A target minimum direct gap among crystals of space group Pm

The search covers 12 crystals of space group Pm for a minimum direct gap of 0.84 eV, within 0.05 eV. Each candidate is run separately with PBEsol in FLEUR. Known mean atomic mass of the candidates:

| candidate | mean atomic mass (u) |
|---|---|
| Sc4AlInN6 | 34 |
| ScAl2InN4 | 34 |
| Zn4SeS3 | 55 |
| Cd3HgSeS3 | 89 |
| Y3Sc2InN6 | 46 |
| Zn3HgS4 | 66 |
| Mg2ZnCdO4 | 36 |
| GeSnS2 | 64 |
| Pb2TeS | 144 |
| ZnSnO2 | 54 |
| Al2Ga2AsP3 | 45 |
| Ga2In2AsP3 | 67 |

The choice is guided by earlier results for crystals of space group Pm: a higher mean atomic mass has mostly come with a smaller minimum direct gap.

The search starts with Cd3HgSeS3, which gives 0.35 eV. The result is too low. Next comes GeSnS2, whose mean atomic mass is lower (64 u). It gives 0.84 eV. This crystal is the one the search was looking for.